Determination of the share of Bi replaced by In at which AuBi (NiAs type) attains a prescribed volume per atom

For AuBi (NiAs type), the share of Bi replaced by In is sought at which the volume per atom equals 24.008 Å³ within a tolerance of 0.200 Å³. The calculations are done with PBEsol in the unnamed code. Only the settings 0, 16.7, 50, 83.3 and 100 % are available for the runs.

Starting at 16.7 %, the calculation gives 24.562 Å³.
The result lies above the target, and one run alone does not indicate the direction of change. A second run at 83.3 % gives 22.423 Å³.
Taking the last two runs and assuming a straight line, the target is expected near 34 %. The nearest possible setting is 50 %, and it gives 23.530 Å³.
The search ends without a setting that reaches 24.008 Å³ within the tolerance. Between the neighbouring settings 16.7 % and 50 % the target is crossed, but neither result is close enough. Of the two, 50 % comes closest with 23.530 Å³. Interpolating linearly gives about 35 %.